A target density of states near the Fermi level among crystals of space group P6_3/mmc that contain gold

This part of the data set looks for a crystal among 10 crystals of space group P6_3/mmc that contain gold whose density of states near the Fermi level is 0.212 states/eV per atom, to within 0.020 states/eV per atom. Candidates are calculated one after the other with PBEsol in VASP.

For each candidate, the volume per atom is already available from earlier calculations and is collected in the table that follows.

| candidate | volume per atom (Å³) |
|---|---|
| InAu2 | 18.6 |
| LiAuGe | 16.2 |
| AuSiB | 13.7 |
| Au2Si | 16.7 |
| NdAuPb | 24.8 |
| GaAu2 | 16.7 |
| Ag3Au | 16.7 |
| InCuAu | 16.5 |
| AlAu2 | 16.3 |
| LaGaAu | 22.7 |

Among crystals of space group P6_3/mmc that contain gold, earlier results indicate that a larger volume per atom mostly goes with a higher density of states near the Fermi level, so the search was steered by the volume per atom of each candidate.

A first calculation, for Au2Si, returns 0.285 states/eV per atom. That result is too high, so the next candidate is a crystal with a smaller volume per atom: AlAu2, whose volume per atom is 16.3 Å³. It gives 0.224 states/eV per atom. This crystal is the one that was looked for, and the search stopped here.